Strain along [0001] under uniaxial stress required for a target uniaxial stress in In4Ni5Cu3 (P3m1)

Target: a uniaxial stress of -4.37 GPa for In4Ni5Cu3 (P3m1), within 0.40 GPa. Parameter: strain along [0001] under uniaxial stress. Method: PBEsol in VASP 6.6.1. Settings other than -2, -1, +1 and +2 % cannot be run.

The search starts at +1 %, with a result of 1.88 GPa. Given that the present value is too high and that more stretching needs more tensile stress, the appropriate next setting is -1 %. It gives -2.14 GPa.

A linear estimate from the last two points puts the target near -2.1 %. The run at -2 %, the closest available setting, gives -4.58 GPa. The result is within the tolerance, so no further runs are needed. Total: three runs.